We want the strain along [0001] under uniaxial stress at which AlCo2Ag2As (P3m1) has a volume per atom of 15.256 Å³. A deviation of up to 0.020 Å³ is acceptable. The calculations use optB86b-vdW in VASP 6.6.1. Runs are available only at 0, +1.5, +3 and +4.5 %.

At 0 %, the first run yields 14.944 Å³. At this point the value is too low. A known fact helps here: stretching a crystal usually gives it more volume. It points the search toward +1.5 %. The value for +1.5 % is 15.048 Å³. Draw a straight line through the last two results. It meets the target near +4.5 %. We run the nearest setting, +4.5 %, and get 15.269 Å³. That result is close enough to the target of 15.256 Å³. The search stops here.